Finding the biaxial strain in the (010) plane that gives HfZn2SnO6 (P2_1/c) a chosen volume per atom

At which biaxial strain in the (010) plane does the volume per atom of HfZn2SnO6 (P2_1/c) come to 11.93 Å³, within 0.04 Å³? The following runs with MACE-MPA-0 in MACE settle this. Runs are limited to -3, -1.5, 0, +1.5 and +3 %, and no other setting can be chosen.

A first run at +1.5 % yields 11.71 Å³. The current value is too low. Since stretching a crystal usually gives it more volume, the next setting has to lie on the side that corrects this, which is +3 %. It gives 11.93 Å³. With that, the target is reached within the tolerance and the workflow stops.